This section asks which of 9 oxygen vacancies reaches a defect formation energy of 4.071 eV, to within 0.090 eV. Candidates are calculated one by one with PBE in VASP. The table below lists the maximum shift of a host atom for each candidate. The values come from earlier calculations.

| candidate | crystal structure | defect | max. shift of a host atom (Å) |
|---|---|---|---|
| SiGeN2O | Cm | O vacancy (next to 2 Ge), cell of 29 atoms | 0.294 |
| In2SiGeO7 | Cm | O vacancy (site 2 of 5), cell of 32 atoms | 0.683 |
| Mg2Zn3O5 | R3m | O vacancy (site 2 of 5), cell of 29 atoms | 0.285 |
| ZrHfPb2O6 | R3m | O vacancy (3-fold site), cell of 29 atoms | 0.445 |
| HfSnO4 | Cmmm | O vacancy (next to 2 Hf and 1 Sn), cell of 23 atoms | 0.666 |
| Sr2CaO3 | P-3m1 | O vacancy (next to 6 Sr), −2.4% biaxial strain in the (0001) plane, cell of 23 atoms | 0.042 |
| IrRuMo2O8 | Cmmm | O vacancy (next to 1 Ir and 2 Mo), cell of 23 atoms | 0.545 |
| TiGeO4 | Cmmm | O vacancy (next to 1 Ge and 2 Ti), cell of 23 atoms | 0.702 |
| Si2N2O | Cmc2_1 | O vacancy, cell of 29 atoms | 0.253 |

For oxygen vacancies, earlier results link maximum shift of a host atom and defect formation energy. Those with a larger maximum shift of a host atom mostly have a lower defect formation energy. This relation guides the choice. The first calculation is for the O vacancy in ZrHfPb2O6. It yields a defect formation energy of 5.037 eV. The result is above the target. The next candidate, the O vacancy in HfSnO4, has a larger maximum shift of a host atom of 0.666 Å and gives 4.534 eV. Since the result lies above the target, a crystal with a larger maximum shift of a host atom is taken next: the O vacancy in TiGeO4, at 0.702 Å, which gives 4.083 eV. This crystal is therefore the one that was sought.